# Determination of the biaxial strain in the plane normal to [001] at which GaSb (zinc blende) reaches a specified band gap

At which biaxial strain in the plane normal to [001] does the band gap of GaSb (zinc blende) come to 0.50 eV, to within 0.01 eV? Calculations with r2SCAN in the unnamed code are used to answer this. Calculations are available only at the following settings: -3.1, -2.16, -0.38, 0 and +2.49 %.

The initial setting is 0 %, and the corresponding result is 0.41 eV. This is below the target. Since a single run does not show which direction to take, a second run is made at −0.38 %. It gives 0.43 eV.

A straight line through the last two runs reaches the target at about −1.71 %. The nearest available setting is −2.16 %, which gives 0.51 eV. The deviation from the target is within the tolerance, and the search stops here.